Picking a crystal by electron affinity from among films with (11-20) faces that contain arsenic

Let's find a crystal among 14 films with (11-20) faces that contain arsenic whose electron affinity is 4.06 eV, within 0.06 eV. We run GPAW with r2SCAN on one candidate at a time.

Each candidate's band gap is already known from earlier calculations, and the table collects them:

```
candidate,crystal structure,film,band gap (eV)
InAs(11-20),wurtzite,10.7 Å,1.1
KAsF6(11-20),R-3,3.7 Å,6.8
AlAs(11-20),wurtzite,18.0 Å,1.9
B3AsP2(11-20),P3m1,8.1 Å,0.8
Tl3AsSe3(11-20),R3m,9.8 Å,1.5
Ga2BAs3(11-20),P3m1,7.7 Å,1.0
Al2SbAs(11-20),R3m,4.2 Å,2.0
AlGa2Sb2As(11-20),P3m1,8.5 Å,1.1
SrAgAs(11-20),P6_3/mmc,4.4 Å,0.8
Al4SbAs2P(11-20),P3m1,8.2 Å,1.7
MgCdAsCl(11-20),P3m1,4.4 Å,1.7
Al3AsPN(11-20),P3m1,5.5 Å,1.0
GaInAs2(11-20),R3m,10.4 Å,1.1
In2AsP(11-20),P3m1,4.2 Å,2.2
```

Earlier results for films with (11-20) faces that contain arsenic show that those with a larger band gap mostly have a smaller electron affinity, and we use this to guide the choice.

Starting with B3AsP2(11-20), the electron affinity is 4.95 eV.

Too high. In2AsP(11-20), whose band gap is 2.2 eV, is larger in band gap and gives 3.50 eV.

As the result falls short of the target, Ga2BAs3(11-20), with a smaller band gap of 1.0 eV, is calculated next and gives 4.21 eV.

The result exceeds the target, so a larger band gap is needed. Tl3AsSe3(11-20) has 1.5 eV and gives 3.36 eV.

With the value below the target, InAs(11-20) is tried next for its smaller band gap of 1.1 eV. The result is 4.11 eV.

This is the one, so we stop the search here.